We're looking among 10 crystals that contain magnesium for one with a mean nearest-neighbour distance of 2.465 Å, give or take 0.040 Å. Each candidate is calculated with PBEsol in GPAW 26.7.0, one after the other.

What we already know for every candidate is the mean atomic mass, listed here.

```
candidate     structure  mean atomic mass (u)
MgZnSi2O6          C2/c                  24.2
Mg2BiSbN4         I-4m2                  54.4
MgHf2Nb            Pmm2                 118.5
MgZn2CdS4            Pm                  49.5
Mg3SiGe2N6         P31m                  27.5
MgZnCd2Se4         P3m1                  78.8
MgHgS2              R3m                  72.3
Li2MgPb        P6_3/mmc                  61.3
MgZn5S6            P31m                  45.3
Mg2Ge2SbAs2P         C2                  62.1
```

So for crystals that contain magnesium, the earlier results suggest a rule: when the mean atomic mass is higher, the mean nearest-neighbour distance is mostly larger too. We use that to pick candidates.

1. The first candidate is MgZn5S6, which gives 2.328 Å.
2. Since that's too low, we look for a higher mean atomic mass. For Mg2BiSbN4 the mean atomic mass is 54.4 u, and the result is 2.286 Å.
3. Against what the rule of thumb suggests, Mg2BiSbN4 takes us further from the target, which shows the mean atomic mass isn't the whole story. Since that's too low, we look for a higher mean atomic mass. For Mg2Ge2SbAs2P the mean atomic mass is 62.1 u, and the result is 2.448 Å.

So this crystal is the match, and the search ends after three runs.